Calculations with LDA, run in CP2K 2026.2, are used to find the biaxial strain in the (001) plane at which ZrSO (P4/nmm) has a minimum direct gap of 0.70 eV to within 0.01 eV. Calculations are restricted to -1, 0, +1 and +2 %, with no values in between.

The search starts at 0 %, which gives 0.61 eV. This lies below the target, and one point gives no direction. A second run at −1 % returns 0.51 eV. By a linear estimate the target lies at about +0.9 %. The nearest setting is +1 %, and it returns 0.70 eV. This is within the tolerance, so the search ends.